I now ask what biaxial strain in the (110) plane brings the volume per atom of Ba2ZrRuO6 (P4/mmm) to 14.398 Å³, allowing a tolerance of 0.030 Å³. To find out, I carried out a series of PET-OMat-S calculations in UPET. The available data are limited to the settings -1.5, -0.75, 0, +0.75 and +1.5 %.

I started the search at 0 %, where the value comes out as 14.275 Å³. The value so far is too low. Since stretching a crystal usually gives it more volume, I move to +1.5 %, which gives 14.552 Å³.

The straight line through the previous two results meets the target near +0.67 %. I chose +0.75 % as the closest setting and obtained 14.413 Å³. This lies within the tolerance of the target, so I end the search here, after three runs.

The following table gathers the runs described above in the order in which they were made.

```
strain (%)  volume per atom (Å³)
0                         14.275
1.5                       14.552
0.75                      14.413
```